Target: a density of 8.188 g/cm³, within 0.300 g/cm³, among 11 crystals of space group P4/mmm. Each candidate is calculated in turn with PBE in VASP. The table lists the known mean atomic mass of every candidate.

| candidate | mean atomic mass (u) |
|---|---|
| Ca2Sn2N | 66.32 |
| PrOs4B | 152.11 |
| Bi3SbO3 | 113.81 |
| Ti3Al3Cu2 | 43.95 |
| PdRu4 | 102.14 |
| ZrPbO4 | 60.40 |
| CuF | 41.27 |
| PrWCl2 | 98.91 |
| Bi6O | 181.41 |
| TaO | 98.47 |
| AlNi | 42.84 |

Among crystals of space group P4/mmm, a higher mean atomic mass has mostly gone with a higher density in earlier results. The search uses this as a guide. The search begins with CuF, at 6.399 g/cm³. This is too low, so a crystal with a higher mean atomic mass is next: ZrPbO4, at 60.40 u. It gives 8.262 g/cm³. With the target of 8.188 g/cm³ met within tolerance, this crystal ends the search. In total, two runs were made.